Here the share of Zn replaced by Cd is varied until the lattice parameter c of ZnS (wurtzite) lies within 0.03 Å of 6.24 Å. Every run uses Stillinger-Weber and the program LAMMPS 22 Jul 2025. We are restricted to the settings 0, 33.3, 66.7, 83.3 and 100 %, since runs are possible at these and at no others.

The opening run is made at 33.3 %, and it returns 6.43 Å. We are above the target, but with only one point we cannot say which way to move. A run at 83.3 % gives 6.65 Å. The direction was wrong, so 0 %, on the opposite side, comes next, giving 6.24 Å. This is within the tolerance, so the search stops here.